## Selection of a crystal by ionisation energy from films that contain selenium

The question is which of 15 films that contain selenium has an ionisation energy of 4.454 eV, within 0.070 eV. The ionisation energy is calculated with PBEsol in VASP, one candidate at a time. For each candidate, the band gap had already been calculated. These values are as follows.

| candidate | crystal structure | film | band gap (eV) |
|---|---|---|---|
| RuSe2(001) | Pa-3 | 9.0 Å | 0.6 |
| Pb5Te4Se(11-20) | R-3m | 9.0 Å | 0.8 |
| AlAgSeS(010) | Cc | 4.1 Å | 2.5 |
| LiBiTeSe(100) | Pmn2_1 | 4.4 Å | 1.2 |
| Zn5TeSeS3(100) | Imm2 | 7.9 Å | 1.5 |
| MgCdSe2(11-20) | P3m1 | 10.7 Å | 1.9 |
| KNaSe(110) | half-Heusler | 5.2 Å | 2.0 |
| Mg2Zn2SeS3(11-20) | P3m1 | 9.8 Å | 2.5 |
| Cd3Hg2Se5(100) | I-4m2 | 6.5 Å | 1.0 |
| Pb5Se2S3(11-20) | R-3m | 8.5 Å | 1.2 |
| Zn2CdSe2S(11-20) | P3m1 | 10.1 Å | 1.7 |
| CdSe2O5(001) | C2/c | 7.8 Å | 3.1 |
| Cd5Se2S3(010) | Cm | 8.4 Å | 1.5 |
| Sc2GeTe3Se(010) | Imm2 | 8.7 Å | 0.2 |
| Pb5Te2Se3(100) | C2/m | 6.4 Å | 0.8 |

Earlier results for films that contain selenium show that those with a larger band gap mostly have a higher ionisation energy, and this trend guided the choice.

The search begins with CdSe2O5(001), which gives 6.607 eV.

The result lies above the target, and the search moves to a smaller band gap. For Pb5Te2Se3(100) (0.8 eV) the calculation yields 4.689 eV.

The straight line connecting the two most recent results reaches the target at a band gap of about 0.5 eV, so RuSe2(001), with 0.6 eV, is calculated next. It gives 4.965 eV.

With RuSe2(001), the result moved away from the target despite the rule of thumb, a sign that the band gap does not account for everything. Since the value exceeds the target, the next candidate is Sc2GeTe3Se(010), whose band gap is smaller at 0.2 eV. Its result is 4.489 eV.

Its result meets the target of 4.454 eV within the tolerance, which identifies it as the crystal sought.